Search over biaxial strain in its plane for a chosen minimum optical phonon frequency of PtO2 (single layer)

Which biaxial strain in its plane brings the minimum optical phonon frequency of PtO2 (single layer) to 501.9 cm⁻¹, give or take 1.0 cm⁻¹? The answer comes from PBEsol calculations in Quantum ESPRESSO. Results are available for -1.6, -0.8, 0, +0.8 and +1.6 %, and nowhere in between.

A first calculation at 0 % yields 497.1 cm⁻¹.

This is too low, and one run does not show which way to go, so a second run follows at +1.6 %. It gives 483.4 cm⁻¹.

A straight line through the last two runs reaches the target at about -0.56 %. The nearest available setting is -0.8 %, which gives 502.5 cm⁻¹.

With the target of 501.9 cm⁻¹ met within the tolerance, the search ends.